One of 12 crystals that contain bismuth is wanted whose maximum zone-centre phonon frequency without LO shift is 137 cm⁻¹ within 20 cm⁻¹. The maximum zone-centre phonon frequency without LO shift comes from PET-OMat-S runs in UPET, one crystal per run. For every candidate, the bulk modulus is already available from previous calculations and is listed below.

```
candidate	structure	bulk modulus (GPa)
In7Au4Bi	Amm2	47.38
Co2BiP	P-6m2	106.45
NiAuSn6Bi2	P2	48.20
NiCuSnBi	Pmm2	80.33
YCr2BiO6	R3	147.71
AlFe2BiO6	R3	153.81
TaBiSe4	Cm	15.87
K3TaBi2O9	P4/mmm	101.36
GaCu6Bi	Pmm2	95.17
AlFeBi2O6	R3	115.73
Sr3BiP	P-6m2	24.51
NiCuSnBi	P3m1	83.18
```

Guide for the choice: in earlier results for crystals that contain bismuth, the maximum zone-centre phonon frequency without LO shift was mostly higher where the bulk modulus was higher. The calculation for AlFe2BiO6, the first candidate, yields 630 cm⁻¹. Above the target. Next is NiAuSn6Bi2, whose bulk modulus is lower at 48.20 GPa, with a result of 161 cm⁻¹. Linear estimate: bulk modulus ≈ 42.80 GPa. Closest remaining candidate: In7Au4Bi, at 47.38 GPa. Result: 133 cm⁻¹. It meets the target 137 cm⁻¹, and the search ends with this crystal.